For AlBP2 (P3m1), the thickness of a film with (11-20) faces was sought at which the band gap equals 0.67 eV, within 0.04 eV. The answer was obtained from PBE calculations in VASP. All structures used here had first been relaxed with PBEsol. No runs can be made at settings other than 3.5, 7, 10.5 and 13.9 Å.

The search was started at 13.9 Å, where 0.43 eV was obtained. Since the first run already used an extreme setting and its value came out too low, the search could only continue in one direction. The next run was made at 10.5 Å, which gave 0.70 eV. The target is met at 10.5 Å, where 0.70 eV was obtained. Two runs were needed in all.